# Search over biaxial strain in the (001) plane for a target density in HfSi2GeO8 (I-4m2)

At which biaxial strain in the (001) plane does the density of HfSi2GeO8 (I-4m2) come to 5.71 g/cm³, within 0.01 g/cm³? Calculations with PBE in the unnamed plane-wave code are used to answer this. Runs are possible at -1.6, -0.8, 0, +0.8 and +1.6 % only, so the answer has to be one of these settings.

Starting at -1.6 %, the calculation gives 5.88 g/cm³. So far the result is too high, and because stretching a crystal usually lowers its density, the search moves to 0 %. There the calculation gives 5.77 g/cm³. Linear estimation from the last two runs gives about +0.87 %. At +0.8 %, the closest setting available, the result is 5.71 g/cm³. That result lies close enough to 5.71 g/cm³, so no further run is needed.